### Finding the biaxial strain in the (0001) plane at which PdTe2 (CdI2 type) reaches a target volume per atom

At which biaxial strain in the (0001) plane the volume per atom of PdTe2 (CdI2 type) comes to 23.50 Å³, within 0.03 Å³, is settled here by calculations with PBEsol in VASP 6.6.1. Only the settings -3, -2, -1 and 0 % were available for the runs.

At -3 %, the first run yields 23.31 Å³. It is known that stretching a crystal usually gives it more volume. With the present value too low, the next run therefore uses -2 %, which yields 23.51 Å³.

This is within the tolerance, so the search ends here. Exactly 23.50 Å³ would follow, by interpolation between the runs, at about -2.05 %.